# Which of the crystals of two elements has the wanted maximum zone-centre phonon frequency without LO shift?

The task is to find which of 16 crystals of two elements has a maximum zone-centre phonon frequency without LO shift of 226.7 cm⁻¹, within 30.0 cm⁻¹. The maximum zone-centre phonon frequency without LO shift is calculated one candidate at a time with PBE in the unnamed plane-wave code. From earlier calculations, the mean nearest-neighbour distance of each candidate is already known:

```
candidate,mean nearest-neighbour distance (Å)
NiSi2 (fluorite),2.36
SrF2 (Pnma),2.48
Al3Ir (P6_3/mmc),2.68
LaHg2 (P6/mmm),3.11
La2Sn (P6_3/mmc),3.34
WO3 (Cmcm),1.81
Sc3Tl (Cu3Au type),3.21
V3Au (Pm-3n),2.51
AlP (wurtzite),2.38
SnF2 (P4_12_12),2.12
Ge3C (P-6m2),2.13
SrAu5 (P6/mmm),2.92
NbP (I4_1md),2.54
VSi2 (Fddd),2.47
AuPt (WC type),2.82
MnPt (CsCl type),2.71
```

The choice is guided by earlier results for crystals of two elements: in those, a larger mean nearest-neighbour distance mostly came with a lower maximum zone-centre phonon frequency without LO shift.

The search begins with NiSi2. Its maximum zone-centre phonon frequency without LO shift is 313.5 cm⁻¹. The result is above the target. I therefore moved to a crystal with a larger mean nearest-neighbour distance, namely V3Au (2.51 Å), which gives 226.4 cm⁻¹. This is close enough to the target of 226.7 cm⁻¹, so the search ends here, after two runs.